## BaBiO3 (C2/m): setting the density by varying the biaxial strain in the (010) plane

At which biaxial strain in the (010) plane does the density of BaBiO3 (C2/m) come to 8.094 g/cm³, within 0.020 g/cm³? This was determined from PBEsol calculations in VASP. Only a fixed set of settings can be used for the runs, namely -2.4, -1.2, 0, +1.2 and +2.4 %.

The first run, at 0 %, gives 7.992 g/cm³. The value so far is too low. Since stretching a crystal usually lowers its density, the next run uses -2.4 %, which gives 8.222 g/cm³. A linear estimate from the last two runs puts the target at about -1.1 %. The closest setting available, -1.2 %, was used and gives 8.106 g/cm³. With this, the tolerance is satisfied and the search was stopped.